**Finding the biaxial strain in the (001) plane at which In2CoNi (P4/mmm) reaches a target Fermi velocity**

Problem: for In2CoNi (P4/mmm), which biaxial strain in the (001) plane brings the Fermi velocity to 4.735 ×10⁵ m/s within 0.020 ×10⁵ m/s? Each trial is a PBEsol calculation in the unnamed code. The search is restricted to -2.4, -1.6, -0.8 and 0 %, since no other settings can be run.

We begin at 0 % and obtain 5.016 ×10⁵ m/s. Since the first run sat at the end of the range and came out too high, the search can move in one direction only. Step: −0.8 %, giving 4.740 ×10⁵ m/s. This lies within the tolerance, so the search ends after two runs.